Calculations with PBEsol in GPAW were used to locate the thickness of a film with (110) faces at which the ionisation energy of Li3ICl2 (I4/mmm) came to 6.29 eV, within 0.02 eV. Structural relaxation had been performed beforehand with r2SCAN. Only the settings 5.5, 8.2, 11 and 13.7 Å were available for the calculations.

We started at 13.7 Å and obtained 6.20 eV. An extreme setting was used first, and its result was too low. This left settings on one side only. Of these, 8.2 Å was calculated next, with a result of 6.38 eV. Since the target fell between the values obtained at 8.2 Å and 13.7 Å, an intermediate run at 11 Å followed and yielded 6.30 eV. With this value within the tolerance, the search ended.